Here the goal is a defect formation energy of 2.57 eV, to within 0.20 eV, and the candidates are 10 silicon vacancies in crystals that contain silicon. Using PBE in GPAW, we calculate them one at a time. Earlier calculations already give the outward shift of the neighbours of each candidate, as listed below.

| candidate | crystal structure | defect | mean outward shift of neighbours (Å) |
|---|---|---|---|
| Ta2Si | antifluorite | Si vacancy, cell of 23 atoms | −0.183 |
| VWSi2C4 | P3m1 | Si vacancy (site 2 of 2), cell of 31 atoms | 0.230 |
| SiC | wurtzite | Si vacancy, +1.5% biaxial strain in the (0001) plane, cell of 35 atoms | 0.212 |
| Si3Ge | P3m1 | Si vacancy (next to 3 Ge and 1 Si), −1.5% biaxial strain in the (0001) plane, cell of 35 atoms | −0.246 |
| Si4Ge3 | Cm | Si vacancy (site 2 of 8), cell of 27 atoms | −0.195 |
| SiGe2 | P3m1 | Si vacancy (next to 4 Ge), cell of 35 atoms | −0.307 |
| Si4GeSn2C5 | P3m1 | Si vacancy (site 1 of 4), cell of 35 atoms | 0.084 |
| SiPbC2 | P-4m2 | Si vacancy, cell of 31 atoms | 0.429 |
| TiSi | Cmmm | Si vacancy, cell of 31 atoms | −0.019 |
| Si7Ge2C3 | Cm | Si vacancy (site 7 of 7), cell of 35 atoms | 0.345 |

The choice is guided by a pattern seen earlier in silicon vacancies in crystals that contain silicon. Those whose outward shift of the neighbours is larger mostly have a higher defect formation energy. The first candidate is the Si vacancy in Si3Ge, with a defect formation energy of 2.27 eV. That falls short of the target, which points to a larger outward shift of the neighbours. The choice is the Si vacancy in Si4Ge3, with an outward shift of the neighbours of −0.195 Å, and it comes out at 2.55 eV. This is the crystal we were looking for.